Searching among crystals of space group P6/mmm for a given elastic constant C13

Among 11 crystals of space group P6/mmm, which one has an elastic constant C13 equal to 65 GPa, to within 6 GPa? We answer this by calculating the elastic constant C13 of candidates in turn, using MACE-MPA-0 in MACE. The following table lists the volume per atom of the candidates, as found in earlier calculations.

| candidate | volume per atom (Å³) |
|---|---|
| HfB2 | 9.985 |
| ThAl2 | 23.277 |
| HfCo3C2 | 9.460 |
| SrGa2 | 26.090 |
| Cs2Zn3SeN2 | 29.880 |
| KMg9Co2 | 23.838 |
| GdRu3Si2 | 16.459 |
| Cs2Zn3TeN2 | 30.155 |
| ZrFe6Si6 | 12.237 |
| CoRuSn2 | 18.475 |
| Cs2Zn3SN2 | 29.721 |

Previous results for crystals of space group P6/mmm suggest that a larger volume per atom generally accompanies a lower elastic constant C13. The choice of candidate is guided by this.

Starting with Cs2Zn3TeN2, the calculation gives 5 GPa. To bring the value up, we move to ThAl2, whose volume per atom of 23.277 Å³ is smaller. Its result is 65 GPa. With this result we have found the crystal sought, and the search ends.